Our aim was to find a candidate among 13 crystals of four elements with an estimated Vickers hardness within 0.10 GPa of 6.60 GPa. The calculations were done one crystal at a time in UPET 0.3.1 with PET-MAD-S 1.6. Earlier calculations give us the formation energy of each candidate, listed in the following table.

\begin{tabular}{lrr}
\hline
candidate & structure & formation energy (eV/atom) \\
\hline
Ga2In2Sb3P & Fmm2 & -0.24 \\
AlGaInP3 & P3m1 & -0.51 \\
Al2Ga2InAs5 & Imm2 & -0.49 \\
In4SbAsP2 & Cm & -0.30 \\
Al2GaInSb4 & Amm2 & -0.23 \\
GaBSbAs & Pmm2 & 0.08 \\
Al2Ga4AsP5 & Pmm2 & -0.57 \\
AlIn2Sb2As & I-4m2 & -0.28 \\
AlGa2InSb4 & P3m1 & -0.22 \\
AlGaIn4Sb6 & P3m1 & -0.21 \\
GaIn2Sb2P & Cm & -0.26 \\
AlGa2As2P & Imm2 & -0.53 \\
Ga2InSbP2 & Imm2 & -0.33 \\
\hline
\end{tabular}

Previous results for crystals of four elements suggest that the formation energy and the estimated Vickers hardness tend to move in opposite directions: a higher formation energy mostly means a lower estimated Vickers hardness. We let this guide our choice. We started with Ga2InSbP2, which gives 5.17 GPa. That falls short of the target. Moving to a lower formation energy, we tried Al2Ga2InAs5 at -0.49 eV/atom, which gives 5.55 GPa. This is too low, so next we tried a crystal with a lower formation energy: Al2Ga4AsP5, whose formation energy is -0.57 eV/atom. It gives 7.11 GPa. Drawing a straight line through the two latest results, we expect the target near a formation energy of -0.54 eV/atom. The closest remaining candidate is AlGa2As2P at -0.53 eV/atom, which gives 6.43 GPa. In the end the search came up empty. To hit 6.60 GPa, we would need a crystal whose formation energy is between -0.57 eV/atom and -0.53 eV/atom, going by the trend in our results and the rule we followed. There is no untried candidate in that range, so we stopped after four runs. The closest value we saw was 6.43 GPa, for AlGa2As2P.